Exercise: setting the lattice parameter a of Cd5SeS4 (Imm2) by changing the share of Cd replaced by Zn

Here the task is to tune the share of Cd replaced by Zn until the lattice parameter a of Cd5SeS4 (Imm2) is 3.87 Å, within 0.01 Å. The runs are done with Stillinger-Weber in LAMMPS. In this exercise, calculations are limited to 0, 20, 60, 80 and 100 %.

Starting at 60 %, we obtain 4.00 Å. This value is above the target. With only one point, the direction is not yet clear, so we try 80 % next and get 3.94 Å. That moved toward the target, but not far enough. The next run is further on, at 100 %, and gives 3.87 Å. That is close enough to the target of 3.87 Å, and we stop after three runs.